# Locating the share of Si replaced by Ge at which CoNi2Si6 (Immm) reached the desired density of states near the Fermi level

The search concerned CoNi2Si6 (Immm): at which share of Si replaced by Ge would its density of states near the Fermi level be 0.26 states/eV per atom, within 0.01 states/eV per atom? It was carried out with PBE in VASP 6.6.1. Only the settings 0, 33.3, 50, 83.3 and 100 % were open to calculation.

The value obtained in the first run, at 0 %, was 0.19 states/eV per atom. A value that was too low came from the first run, which had used the outermost setting. This left settings on a single side, and the run with 50 % that came next gave 0.29 states/eV per atom.

By a linear estimate through the last two points, the target lay at about 35 %. At 33.3 %, the nearest setting that could be used, the result was 0.26 states/eV per atom. With this value inside the tolerance, the search was complete after three runs.

The following table gathers all the runs in the order in which they were made.

| share replaced (%) | DOS within 0.4 eV of the Fermi level (states/eV per atom) |
|---|---|
| 0 | 0.19 |
| 50 | 0.29 |
| 33.3 | 0.26 |